We look for a crystal with a gap between filled and empty levels of 1.371 eV, within 0.020 eV, among 8 point defects in crystals that contain indium. Each candidate is calculated separately with r2SCANh, using the unnamed plane-wave code. Earlier calculations provide the change in volume per atom for every candidate. These values are collected in the following table.

\begin{tabular}{lrrr}
\hline
candidate & crystal structure & defect & change in volume (\%) \\
\hline
ZnIn2SnAs4 & I-42m & P-doped, cell of 32 atoms & -0.657 \\
CrIn2TeO8 & Cmmm & F-doped, cell of 24 atoms & 0.952 \\
GaInTe2 & I4/mcm & 6.25\% S & -1.141 \\
InCuSe2 & I-42d & Sc-doped, cell of 32 atoms & -0.114 \\
MgInAg2F7 & Imma & Hg-doped, cell of 44 atoms & -0.062 \\
In3AgP2Se2 & P-4m2 & Tl-doped, cell of 32 atoms & 0.380 \\
InAs & zinc blende & 12.5\% B & -7.689 \\
InN & wurtzite & Na-doped, cell of 48 atoms & 0.769 \\
\hline
\end{tabular}

The search is guided by a trend seen in earlier results for point defects in crystals that contain indium, where a larger change in volume per atom mostly comes with a larger gap between filled and empty levels. The first candidate is P-doped ZnIn2SnAs4, and its gap between filled and empty levels comes out as 0.719 eV. Since the last result is too low, F-doped CrIn2TeO8 is chosen next for its larger change in volume per atom of 0.952 %. The calculation gives 1.378 eV. The result falls within the tolerance, so this crystal is the one sought, found after two runs.